To find where the volume per atom of MoSi2 (I4/mmm) comes to 13.13 Å³, within 0.02 Å³, we vary the pressure and calculate each setting with r2SCAN in GPAW. Only the settings 0, 2.5, 5 and 7.5 GPa are available for calculation.

A first calculation at 0 GPa yields 13.42 Å³.

The current value is too high. It is known that pressure lowers the volume per atom, so the search shifts to 5 GPa and finds 13.13 Å³. The value falls inside the tolerance around the target, which ends the search after two runs.